Calculations with PET-OMAD-S, performed in UPET, are used to determine the pressure at which HfO2 (P4_2/nmc) attains a maximum zone-centre phonon frequency without LO shift of 664.21 cm⁻¹, within 2.00 cm⁻¹. Results may be obtained at 0, 2.5, 5 and 7.5 GPa, but not at intermediate or other settings.

Starting at 7.5 GPa, the calculation gives 680.89 cm⁻¹. At the limit of the range the value obtained was higher than required. The search therefore moves inward to 2.5 GPa, for which the calculation gives 660.96 cm⁻¹.

The results at 2.5 GPa and 7.5 GPa bracket the target. The intermediate setting 5 GPa gives 669.18 cm⁻¹. The target value, 664.21 cm⁻¹, falls between the results for 2.5 GPa and 5 GPa, which are neighbouring settings. Neither result lies within the tolerance, and the search therefore found no suitable setting. The setting 2.5 GPa comes closest, with 660.96 cm⁻¹, and a linear estimate places the target near 3.5 GPa.